**Pressure needed for a given minimum direct gap in HfPbSO2 (P4/mmm)**

Search over pressure for HfPbSO2 (P4/mmm). Target minimum direct gap: 1.23 eV ± 0.01 eV. Method PBE, program CP2K. The grid of settings is fixed at 0, 3, 6, 9 and 12 GPa, so every run has to use one of these.

The starting run, at 0 GPa, yields 1.45 eV. Too high on the first run, which already used an extreme setting. The search can only continue on the opposite side. 6 GPa gives 1.34 eV.

The last two runs put the target at about 12.0 GPa on a straight line. The closest setting, 12 GPa, gives 1.24 eV. This result is close enough to 1.23 eV, and the search ends.